Finding a crystal with a given formation energy among crystals that contain niobium

In this exercise, we search 12 crystals that contain niobium for one with a formation energy of -2.99 eV/atom, to within 0.10 eV/atom. Each candidate is calculated separately with PBE in CP2K 2026.2. We already know the mean atomic mass of all candidates. They are listed below.

| candidate | structure | mean atomic mass (u) |
|---|---|---|
| Sc2TaNbO8 | Immm | 40.98 |
| La2Nb2O9 | C2/m | 46.74 |
| CaLa2NbO6 | P2_1/c | 50.68 |
| TaNb3Bi2As2 | Cm | 128.43 |
| Ta2Nb2WGe5 | R-3m | 109.47 |
| Nb2W | P-3m1 | 123.22 |
| HfTi2NbO8 | Cm | 41.26 |
| ZrNbPb2O6 | P4/mmm | 69.45 |
| Sr2NbGaO6 | Fm-3m | 43.39 |
| Ti2TaNbSi8 | Amm2 | 49.52 |
| ZrNbPb2O6 | Pmm2 | 69.45 |
| Ta5NbN3 | Cm | 115.52 |

To choose the next candidate, we use a trend seen in earlier results for crystals that contain niobium: those with a higher mean atomic mass mostly have a higher formation energy.

The first candidate is ZrNbPb2O6 (P4/mmm), and its formation energy comes out as -2.19 eV/atom. Too high. Next is Ti2TaNbSi8, whose mean atomic mass is lower, at 49.52 u. Its result is -0.44 eV/atom. The result for Ti2TaNbSi8 is further off, although the rule of thumb said otherwise. This shows that the mean atomic mass does not tell the whole story. We go on. Since we are above the target, we move to a lower mean atomic mass and try Sc2TaNbO8, with a mean atomic mass of 40.98 u. This gives -3.11 eV/atom. Drawing a straight line through the last two points, we expect the target at a mean atomic mass of about 41.36 u. We pick HfTi2NbO8, whose mean atomic mass of 41.26 u is nearest, and get -3.00 eV/atom. That meets the target of -2.99 eV/atom within the tolerance, so this is the crystal we wanted.